Volume per atom of Ga4Te3S3 (Immm) as a function of pressure

The runs below seek the pressure at which Ga4Te3S3 (Immm) has a volume per atom of 21.570 Å³, within 0.070 Å³. All of them were carried out with r2SCAN in VASP. Runs can be carried out at 0, 1, 2 and 4 GPa and at no other settings.

The first run, at 0 GPa, gives 22.302 Å³. The result up to here was too high. Given that pressure lowers the volume per atom, the appropriate next setting was 1 GPa, and it gave 21.885 Å³. From a straight line through the previous two points, the target should lie at about 1.8 GPa. The run at 2 GPa, the closest setting available, returns 21.532 Å³. With this the search was complete, since the result is within the tolerance.

The runs described above are summarised in the table that follows, listed in the order in which they were run.

| pressure (GPa) | volume per atom (Å³) |
|---|---|
| 0 | 22.302 |
| 1 | 21.885 |
| 2 | 21.532 |